We search 13 crystals of space group R3 for one with a formation energy of -2.3856 eV/atom. A deviation of up to 0.1000 eV/atom is accepted. Each candidate is calculated in turn with MACE-MPA-0 in MACE. For each candidate, earlier calculations provide the mean nearest-neighbour distance. The table collects these values.

| candidate | mean nearest-neighbour distance (Å) |
|---|---|
| ScAlGaInO6 | 1.961 |
| Zr3Ge3N8 | 1.908 |
| Gd3GaO6 | 2.124 |
| Y3Sc2In3O12 | 2.145 |
| Al2GaInS6 | 2.410 |
| Pd3RuSi3Ge | 2.507 |
| LiTaO3 | 1.926 |
| Sc3AlO6 | 1.990 |
| LuScAl2O6 | 1.949 |
| GaIn6P7 | 2.520 |
| AlIn3S6 | 2.488 |
| Ni3Si4Ge | 2.455 |
| MgTiGeSnO6 | 2.014 |

Within crystals of space group R3, crystals with a larger mean nearest-neighbour distance mostly show a higher formation energy. This comes from earlier results. It guides which candidate we try.

AlIn3S6 is the first candidate. It gives a formation energy of -0.6285 eV/atom. This result is too high. A crystal with a smaller mean nearest-neighbour distance is tried next. That is Y3Sc2In3O12, with a mean nearest-neighbour distance of 2.145 Å. It gives -2.9266 eV/atom. The result is too low. The search moves to a larger mean nearest-neighbour distance. The next candidate is Al2GaInS6, at 2.410 Å. It yields -0.7410 eV/atom. This search did not find a suitable crystal. For the target of -2.3856 eV/atom, the wanted mean nearest-neighbour distance should lie between 2.145 Å and 2.410 Å. This range follows from the results so far and from the rule used in the search. No candidate still to be tried falls in it. The closest result in three runs was -2.9266 eV/atom, found for Y3Sc2In3O12.